### Share of Pd replaced by Ni and the mean nearest-neighbour distance of Pd4Pt2Si3 (Amm2)

We search for the share of Pd replaced by Ni that brings the mean nearest-neighbour distance of Pd4Pt2Si3 (Amm2) to 2.445 Å within 0.006 Å, using r2SCAN in VASP. We can run calculations only at 0, 25, 50, 75 and 100 %.

Starting at 50 %, the result is 2.391 Å. Too low. Since one point does not fix the direction, a second run at 0 % follows and yields 2.445 Å. This lies within the tolerance around the target of 2.445 Å, so the search stops after two runs.